Which of 9 crystals that contain tantalum has a formation energy of −1.05 eV/atom, within 0.10 eV/atom, is determined by calculating the formation energy of one candidate at a time with LDA in VASP 6.6.1. For each candidate, the mean nearest-neighbour distance from earlier calculations is given in the following table.

\begin{tabular}{lr}
\hline
candidate & mean nearest-neighbour distance (Å) \\
\hline
NaSrTa2O6 (Cmmm) & 2.1080 \\
TaAl6W (P4/mmm) & 2.6829 \\
Ba2TiTaO6 (Fm-3m) & 2.1611 \\
TaNbAl2Se8 (C2/m) & 2.4945 \\
TaSe2 (P6\_3/mmc) & 2.5732 \\
TaMoSeS3 (P3m1) & 2.4365 \\
K2TaVS6 (P4/mmm) & 2.5102 \\
HfTa2Fe (P4/mmm) & 2.6932 \\
TaMoCN (P3m1) & 2.1868 \\
\hline
\end{tabular}

For crystals that contain tantalum, earlier results indicate that the formation energy is mostly higher where the mean nearest-neighbour distance is larger. This trend is used to select the next candidate. The first calculation, for NaSrTa2O6, gives −3.18 eV/atom. The result is too low. The next candidate therefore has a larger mean nearest-neighbour distance: TaNbAl2Se8, at 2.4945 Å, which gives −0.67 eV/atom. From the last two results, a linear estimate locates the target at a mean nearest-neighbour distance of about 2.4360 Å. TaMoSeS3, at 2.4365 Å, is the closest candidate left and gives −1.02 eV/atom. This lies within the tolerance, which identifies this crystal as the one sought.